To find the pressure that brings the mean nearest-neighbour distance of Ba2N (R-3m) to 2.716 Å (within 0.002 Å), I ran a series of r2SCAN+rVV10 calculations with the unnamed code. Only the following settings are available for the runs: 0, 0.5, 1 and 2 GPa.

The run at 2 GPa is the starting point, and it yields 2.695 Å. At this point the result is too low. The physics helps here: pressure usually brings the atoms closer together. So 0.5 GPa is the sensible next step, and it returns 2.727 Å. The linear estimate through the last two runs is about 1.02 GPa. Running the nearest setting, 1 GPa, gives 2.716 Å. That is within the tolerance, so the search stops here.